Using PBEsol in the unnamed code, we look for the pressure at which TaNb3N4 (R-3m) has a lattice parameter a of 3.094 Å, give or take 0.001 Å. Calculations are only available at the following settings: 0, 2.5, 5 and 7.5 GPa.

To begin with, we calculate at 5 GPa and get 3.086 Å. With the value too low at this point, the physics helps: pressure usually shortens the lattice parameters. Following that, the next setting is 0 GPa, which gave 3.101 Å. A straight line through the last two runs reaches the target at about 2.3 GPa. The nearest available setting is 2.5 GPa, which gives 3.094 Å. This is close enough to the target of 3.094 Å, and the search ends after three runs.